**Tuning the mean nearest-neighbour distance of Ba2HfTiO6 (P4/mmm) by biaxial strain in the (110) plane**

Task: find the biaxial strain in the (110) plane at which Ba2HfTiO6 (P4/mmm) has a mean nearest-neighbour distance of 2.149 Å (tolerance 0.002 Å). Method: PET-OMAD-S, in UPET. Only the settings -2.4, -1.6, -0.8 and 0 % are available for calculation.

Starting at 0 %: 2.172 Å.

The value so far is too high. Since stretching a crystal usually moves its atoms apart, the next setting is -1.6 %, on the side this indicates. It gives 2.149 Å.

The target is 2.149 Å, and this result is within the tolerance. Total: two runs.